Search among crystals that contain nickel for a wanted density of states near the Fermi level

The question was which of 9 crystals that contain nickel would give a density of states near the Fermi level of 0.30 states/eV per atom, with a tolerance of 0.05 states/eV per atom. Candidates were calculated one after the other with PBEsol in SIESTA 5.4.2. The geometries came from an earlier relaxation with PBE. The table below gives the mean atomic mass of every candidate, which was known beforehand.

```
candidate,structure,mean atomic mass (u)
Co2Ni2Si3Ge,Pm,49
NiPdPt2,Pmmm,139
CoNiCu2,Cmmm,61
LaYNi2O6,P4/mmm,44
NiPtSiGe,Pm,89
NiCu3Pt2,P-3m1,107
NiPt,P2,127
Fe2CoNi,P2/m,57
Cd3NiS4,Amm2,66
```

Earlier results for crystals that contain nickel showed that those with a higher mean atomic mass mostly had a higher density of states near the Fermi level, and this guided the choice of candidates. The calculation for the first candidate, NiCu3Pt2, gave 0.85 states/eV per atom. That was too high, so a crystal with a lower mean atomic mass came next: Cd3NiS4, whose mean atomic mass was 66 u. It gave 0.44 states/eV per atom. Drawing a straight line through the last two results gave a mean atomic mass of about 52 u for the target. We chose Co2Ni2Si3Ge, whose mean atomic mass of 49 u was nearest among those left, and obtained 0.38 states/eV per atom. Because the last result was too high, LaYNi2O6, with a lower mean atomic mass of 44 u, was calculated next and gave 0.30 states/eV per atom. This was the crystal we had been looking for, and the search ended there.